The question is at which thickness of a film with (110) faces the electron affinity of CaH2 (fluorite) reaches 1.49 eV. A tolerance of 0.03 eV is allowed. Calculations with r2SCAN in VASP answer it. A separate relaxation with PBEsol gave the crystal structures. We can run the calculation at 5.7, 11.4, 17.1 and 22.8 Å, and at no other setting.

The search begins at 17.1 Å. This gives 2.06 eV. This is too high. One run does not show which way to go. A second run at 22.8 Å gives 2.10 eV. The value moved away from the target. So we switch sides and run at 11.4 Å. The result is 1.95 eV. Right direction, too small a step. The next run goes further, to 5.7 Å. It returns 1.49 eV. The run at 5.7 Å gives 1.49 eV, which meets the target. In total, four runs were made.